Calculations with PBE in GPAW were used to establish the thickness of a film with (010) faces at which TiVSi4 (Amm2) attained a surface energy of 1.874 J/m², with a tolerance of 0.010 J/m². The grid of settings comprised 3.5, 5.2, 7 and 8.7 Å only.

The first run, at 3.5 Å, gave 1.991 J/m². Since the result from the extreme setting used first was too high, all remaining candidates lay on one side of it. The run with 7 Å followed and yielded 1.737 J/m².

With the target between the values obtained at 3.5 Å and 7 Å, a run at the intermediate setting 5.2 Å was performed, yielding 1.873 J/m². This lay close enough to the target of 1.874 J/m², and the search stopped after three runs.